### Adjusting the thickness of a film with (100) faces to reach a wanted surface energy in WO2 (rutile)

Problem: at which thickness of a film with (100) faces does the surface energy of WO2 (rutile) reach 1.858 J/m², within 0.010 J/m²? We answer this with calculations using WC in SIESTA. The calculations are limited to the settings 5, 7.5, 10 and 12.5 Å.

The first run is at 5 Å. It gives 2.091 J/m². The first setting lies at the end of the range. Its value is too high. So the search continues on the one side that is left, with 7.5 Å. This gives 1.936 J/m². That step was in the right direction, but too short. The next run is at 12.5 Å. It yields 1.855 J/m². This is within the tolerance. The search ends here.